I look among 11 crystals that contain phosphorus for one with a minimum direct gap of 1.798 eV, within 0.090 eV. Each candidate is calculated separately with MS2 in GPAW. Before these calculations, I relaxed the crystal structures with a different method, PBEsol. I list the known mean atomic mass for each candidate here.

```
candidate	mean atomic mass (u)
NaPTeSe (P3m1)	65.13
GaAlP2 (R3m)	39.66
In3As2P (P3m1)	87.55
AlInAsP (Pmm2)	61.92
AlGaAsP (Pmc2_1)	50.65
Ga3As2P (P3m1)	65.00
Al3As2P (P3m1)	43.63
Ga3AsP2 (P3m1)	57.67
GaP (zinc blende)	50.35
Al2GaP3 (I-4m2)	36.10
Al2GaSbP2 (P3m1)	51.23
```

In earlier results for crystals that contain phosphorus, the mean atomic mass and the minimum direct gap mostly move in opposite directions: a higher mean atomic mass usually means a smaller minimum direct gap. I let this guide the search.

1. Starting with NaPTeSe, I find 0.192 eV.
2. This is too low, so I take a crystal with a lower mean atomic mass next: GaAlP2, whose mean atomic mass is 39.66 u. It gives 2.443 eV.
3. A straight line through the last two results puts the target at a mean atomic mass of about 46.96 u. Of the candidates left, Al3As2P comes nearest (43.63 u), and it gives 2.832 eV.
4. With Al3As2P I am further from the target than before, against the rule of thumb. Mean atomic mass is not all that matters here, and I keep searching. Since the value is too high, I move to AlInAsP, whose mean atomic mass is higher at 61.92 u. The result is 1.544 eV.
5. The last two results, joined by a straight line, point to a mean atomic mass of about 58.31 u. I pick Ga3AsP2, the nearest remaining candidate with 57.67 u, which gives 1.775 eV.

This is the crystal I was looking for, so the search ends after five runs.